Among 9 crystals of three elements, one with a maximum zone-centre phonon frequency without LO shift of 776.1 cm⁻¹, within 20.0 cm⁻¹, was sought by calculating candidates in sequence with VASP and BLYP.

For all candidates the mean atomic mass is known beforehand, as shown here.

| candidate | structure | mean atomic mass (u) |
|---|---|---|
| Al4SbAs3 | P-43m | 56.8 |
| Ca4Bi2O | I4/mmm | 84.9 |
| V2FeW | Heusler | 85.4 |
| HfGeO4 | Cmmm | 52.5 |
| Sc3AlN4 | P4/mmm | 27.2 |
| GeSiC2 | R3m | 31.2 |
| V2FeMo | Heusler | 63.4 |
| AgPN2 | I-42d | 41.7 |
| Mg3BeTe4 | P-43m | 74.0 |

Earlier results for crystals of three elements show that those with a higher mean atomic mass mostly have a lower maximum zone-centre phonon frequency without LO shift, and I used this to guide the choice. A first calculation for AgPN2 gave 1007.9 cm⁻¹. As the result was above the target, the next candidate needed a higher mean atomic mass. Al4SbAs3, with 56.8 u, gave 368.4 cm⁻¹. From the last two results, a linear estimate pointed to a mean atomic mass of about 47.2 u. Among the remaining candidates, HfGeO4 was closest, with 52.5 u, and its result was 756.9 cm⁻¹. With this result inside the tolerance, this crystal is the one sought, found after three runs.